For AlGaIn6N8 (Pm), the pressure that gives a lattice parameter b of 3.3964 Å within 0.0040 Å is determined with PET-MAD-S 1.6, using UPET. The available settings are limited to 0, 3, 6, 9 and 12 GPa.

The first run, at 0 GPa, gives 3.4399 Å. The value obtained so far is too high. Since pressure usually shortens the lattice parameters, 6 GPa was run next, and 3.3956 Å was obtained.

The target of 3.3964 Å is thereby met within the tolerance. No further runs are needed. For exactly 3.3964 Å, interpolation between the runs indicates a setting of about 5.89 GPa.